For KNbO3 (R3m), the volume per atom is to be brought to 12.60 Å³, within 0.04 Å³, by choice of biaxial strain in the (11-20) plane. Each run is a calculation with r2SCAN+D3(BJ) in the unnamed code. Only the following settings are available for calculation: -4.5, -3, -1.5 and 0 %.

A first calculation at 0 % returns 12.86 Å³.

The value so far is too high. Since stretching a crystal usually gives it more volume, the next run uses -3 %. It gives 12.37 Å³.

Fitting a straight line to the last two runs gives roughly -1.6 %. The closest setting is -1.5 %, where the value is 12.62 Å³.

This meets the target 12.60 Å³ within the tolerance. The search ends, having taken three runs.